Step by step: matching a target formation energy among crystals of space group Imm2

We have 12 crystals of space group Imm2, and we want to find one with a formation energy of −1.6105 eV/atom, within 0.0600 eV/atom. The formation energy is calculated with SevenNet-l3i5 in SevenNet 0.13.0, one candidate at a time. Before we begin, it helps to look at the volume per atom of each candidate. The values come from earlier calculations and are shown below.

| candidate | volume per atom (Å³) |
|---|---|
| Zr3Mn3Ir3Si2Ge | 14.7 |
| ZnCdHgS3 | 24.4 |
| Ga4InAs5 | 24.9 |
| In3SbAs2 | 31.8 |
| Ga3SbAs2 | 25.6 |
| Al4AgAu3O8 | 11.5 |
| GeBi2Te2Se2 | 31.7 |
| Al3SbAs2 | 26.1 |
| In3As2N | 23.8 |
| Hf2Ti2VN5 | 10.4 |
| ZrHfVN3 | 11.0 |
| Ta2AsP | 16.9 |

Among crystals of space group Imm2, a larger volume per atom mostly goes together with a higher formation energy, as earlier results show. This gives us a useful hint for choosing the next candidate.

Our first choice is GeBi2Te2Se2, and the calculation gives −0.1655 eV/atom. To bring the value down, a crystal with a smaller volume per atom is needed. Zr3Mn3Ir3Si2Ge, with a volume per atom of 14.7 Å³, gives −0.5270 eV/atom. Since the value exceeds the target, the next candidate should have a smaller volume per atom. The calculation for Hf2Ti2VN5, whose volume per atom is 10.4 Å³, gives −1.6116 eV/atom. This falls within the tolerance, so the search is complete after three runs, and this crystal is our answer.